# Finding the biaxial strain in the (0001) plane that gives Nb7Co6 (R-3m) a chosen mean nearest-neighbour distance

Calculations in VASP with PBE are used here. They should find the biaxial strain in the (0001) plane at which Nb7Co6 (R-3m) reaches a mean nearest-neighbour distance of 2.5550 Å, within 0.0006 Å. For this search, the available settings are 0, +1.5, +3 and +4.5 %. Values in between cannot be calculated.

The first run, at 0 %, gives 2.5444 Å. Here the result is too low. It is known that stretching a crystal usually moves its atoms apart. Following this, we try +1.5 %. It yields 2.5496 Å. By a straight line through the last two points, the target lies at about +3.1 %. The run at +3 %, the nearest setting, gives 2.5547 Å. That is close enough to 2.5550 Å. The search stops after three runs.